Target: a mean nearest-neighbour distance of 2.9028 Å ± 0.0020 Å for GeSnSe2 (R-3m). Setting varied: biaxial strain in the (11-20) plane. Method: PET-OMat-S, run in UPET 0.3.1. Only the settings -3, -1.5, 0, +1.5 and +3 % are available for runs.

The first run, at 0 %, gives 2.8971 Å. +3 % is chosen next, because the value is too low and stretching a crystal usually moves its atoms apart. It gives 2.9085 Å. By a straight line through the last two points, the target lies at about +1.5 %. +1.5 % is nearest and gives 2.9029 Å. This matches the target of 2.9028 Å within the tolerance, so the search ends after three runs.

In order, the runs were as follows.

```
strain (%)  mean nearest-neighbour distance (Å)
0                                        2.8971
3                                        2.9085
1.5                                      2.9029
```